The runs below search for the pressure that gives HfTi2MoSi4 (Pmm2) a mean nearest-neighbour distance of 2.582 Å, allowing 0.001 Å either way. They were done with PBE in GPAW. Within this data set, results can only be looked up at 0, 2, 4 and 6 GPa.

A first run is made at 0 GPa. It gives 2.592 Å. The value so far is too high. Since pressure usually brings the atoms closer together, the next run uses 2 GPa, which gives 2.585 Å.

Moving further in the same direction, the run at 6 GPa gives 2.575 Å. A straight line through the last two runs reaches the target at about 3.2 GPa. The nearest available setting is 4 GPa, which gives 2.582 Å. Since this falls within the tolerance, the search is complete.

The table below lists all of the runs described above, in the order in which they were made.

| pressure (GPa) | mean nearest-neighbour distance (Å) |
|---|---|
| 0 | 2.592 |
| 2 | 2.585 |
| 6 | 2.575 |
| 4 | 2.582 |